Finding the pressure that gives Pt (fcc) the wanted Fermi velocity

Let's find which pressure brings the Fermi velocity of Pt (fcc) to 4.325 ×10⁵ m/s, within 0.010 ×10⁵ m/s. The calculations use PBEsol in VASP 6.6.1. The set of possible runs is limited to 0, 2.5, 5 and 10 GPa.

We start at 0 GPa and get 4.305 ×10⁵ m/s.

So the opening run was at the edge of the range, and it gave too low a value. There is no room to go further out, which means every remaining candidate is on one side. We take 2.5 GPa next and get 4.358 ×10⁵ m/s.

Between 0 GPa and 2.5 GPa there is no other setting to try, and the target of 4.325 ×10⁵ m/s lies between their results. Neither is within the tolerance. The best we have is 0 GPa, with 4.305 ×10⁵ m/s. A straight-line interpolation suggests the target would sit near 0.9 GPa.